Here the task is to find which strain along [001] under uniaxial stress gives TiTaNb2Co4 (Amm2) a volume per atom of 13.328 Å³, within 0.005 Å³, and PBEsol calculations in VASP do the work. Keep in mind, though, that runs are possible at -1.6, -0.8, 0, +0.8 and +1.6 % and nowhere in between.

The first run is at 0 %, and it comes out at 13.355 Å³. The value so far is too high, and since stretching a crystal usually gives it more volume, the next setting to try is -0.8 %, which gives 13.329 Å³. That is within the tolerance of the target, so the search stops here.